Picking one of the films that contain sulfur by its electron affinity

The question here is which of 15 films that contain sulfur has an electron affinity of 2.994 eV, within 0.100 eV. The electron affinity is calculated with LAK in VASP, one candidate at a time. The crystal structures were relaxed beforehand with a different method, r2SCAN. Here is the band gap of each candidate, as known from earlier calculations:

```json
[
  {"candidate": "ZnHgS2(11-20)", "crystal structure": "R3m", "film": "7.9 Å", "band gap (eV)": 1.922},
  {"candidate": "MgCdS2(11-20)", "crystal structure": "R-3m", "film": "15.2 Å", "band gap (eV)": 1.477},
  {"candidate": "RbYS2(11-20)", "crystal structure": "R-3m", "film": "4.1 Å", "band gap (eV)": 3.429},
  {"candidate": "BiSI(010)", "crystal structure": "Pnma", "film": "8.3 Å", "band gap (eV)": 2.498},
  {"candidate": "Na4SeS(101)", "crystal structure": "P4/mmm", "film": "15.3 Å", "band gap (eV)": 2.865},
  {"candidate": "CdHgSeS(11-20)", "crystal structure": "P3m1", "film": "8.5 Å", "band gap (eV)": 1.675},
  {"candidate": "Li2S(11-20)", "crystal structure": "P6_3/mmc", "film": "3.9 Å", "band gap (eV)": 3.292},
  {"candidate": "Ga2SeS(110)", "crystal structure": "Pmn2_1", "film": "10.4 Å", "band gap (eV)": 1.906},
  {"candidate": "Ag3PS4(100)", "crystal structure": "Pmn2_1", "film": "11.3 Å", "band gap (eV)": 2.399},
  {"candidate": "CuAgS(010)", "crystal structure": "Cmcm", "film": "13.4 Å", "band gap (eV)": 0.671},
  {"candidate": "Li2GePbS4(100)", "crystal structure": "I-42m", "film": "16.2 Å", "band gap (eV)": 2.343},
  {"candidate": "K2S(111)", "crystal structure": "antifluorite", "film": "12.9 Å", "band gap (eV)": 2.430},
  {"candidate": "Mg3Se2S(10-10)", "crystal structure": "P-3m1", "film": "13.1 Å", "band gap (eV)": 1.153},
  {"candidate": "Pb3Se2S(11-20)", "crystal structure": "P-3m1", "film": "8.5 Å", "band gap (eV)": 1.579},
  {"candidate": "HfSnS4(110)", "crystal structure": "Imma", "film": "10.3 Å", "band gap (eV)": 1.610}
]
```

For films that contain sulfur, earlier results suggest that the band gap and the electron affinity mostly move in opposite directions: a larger band gap tends to mean a smaller electron affinity. I chose the candidates with this in mind. Starting with ZnHgS2(11-20), the result was 4.294 eV. That is too high, so the next candidate has a larger band gap: Na4SeS(101), with 2.865 eV. It gave 1.398 eV. A straight line through the last two results puts the target at a band gap of about 2.345 eV. Of the candidates left, Li2GePbS4(100) comes nearest, at 2.343 eV, and it gave 4.272 eV. The linear estimate from the last two results is a band gap of about 2.575 eV. The remaining candidate nearest to that is BiSI(010), at 2.498 eV, and it gave 3.812 eV. After four runs, the search has come up empty. Going by the results so far and the rule we used to steer it, the crystal we want should have a band gap between 2.498 eV and 2.865 eV, but none of the remaining candidates falls in that range. The closest we got was BiSI(010), at 3.812 eV.